The question here is simple: which strain along [111] under uniaxial stress gives SrTiO3 (cubic perovskite) a band gap of 1.60 eV, to within 0.01 eV? We answer it step by step with PBEsol calculations in PySCF. Note for beginners: the structures were not relaxed with the same method. That step was done beforehand with LDA. You cannot pick any setting you like, though. A run can be carried out at -4.5, -3, -1.5 and 0 % only.

Our first calculation is at 0 %. The result is 1.83 eV.

Our first run sat at one end of the range of settings, and the value it gave was too high. The only way forward is towards the other end, so we try -1.5 % next and obtain 1.77 eV.

The last two runs define a straight line, which crosses the target near -5.7 %. The closest setting on offer is -4.5 %. It gives 1.61 eV.

This lies within the tolerance, so the search is finished after three runs.

Here, in order, is the full list of runs that we have just worked through.

| strain (%) | band gap (eV) |
|---|---|
| 0 | 1.83 |
| -1.5 | 1.77 |
| -4.5 | 1.61 |